### A crystal with the target volume per atom among crystals of space group Cm

Which of 13 crystals of space group Cm has a volume per atom of 21.963 Å³, within 0.600 Å³? To answer this, I calculated the volume per atom of one candidate after another with MACE-MPA-0+D3(BJ) in MACE.

Each candidate's mean atomic mass is known in advance, as shown in the table below.

```
candidate      mean atomic mass (u)
AlGa3In2Sb6                   99.70
CaMg2ZnCd2Se6                 71.06
Ba2CuAgO3                     70.58
Sn6Se11S                      89.61
SiGe2Sn3C6                    50.13
MgZnCdO3                      41.68
Bi4TeSe4O                    129.54
Mo3Te2Se3S                    90.22
GaAlSb2                       85.06
Na2TiZnSe3S                   53.52
Hf2TeSe3                     120.25
Al2GaInTeSe3                  75.38
Ga4TeSe2S                     74.56
```

In earlier results for crystals of space group Cm, the ones whose mean atomic mass is higher mostly have a volume per atom that is larger. This trend, which I apply only within crystals of space group Cm, guided the choice.

For the first candidate, MgZnCdO3, the calculation gives 13.343 Å³.

Since the result falls short of the target, the next candidate has a higher mean atomic mass. I took GaAlSb2 (85.06 u) and obtained 28.751 Å³.

The last two results, joined by a straight line, point to a mean atomic mass of about 65.95 u. Among those left, Ba2CuAgO3 is closest, at 70.58 u. It yields 22.196 Å³.

For Ba2CuAgO3, I obtain 22.196 Å³, which satisfies the target after three runs.